Finding the biaxial strain in the (11-20) plane that gives Ti7C3N4 (R3m) a chosen volume per atom

Goal: a volume per atom of 9.34 Å³ for Ti7C3N4 (R3m), within 0.02 Å³, by choosing the biaxial strain in the (11-20) plane. Method: PBEsol, run in the unnamed code. Runs are available only at -1.5, -0.75, 0, +0.75 and +1.5 %.

We begin at 0 %. The result is 9.55 Å³. At this point the value is too high. A known fact helps here: stretching a crystal usually gives it more volume. It points the search toward -0.75 %. The value for -0.75 % is 9.45 Å³. Draw a straight line through the last two results. It meets the target near -1.57 %. We run the nearest setting, -1.5 %, and get 9.35 Å³. This falls within the tolerance. No further runs are needed.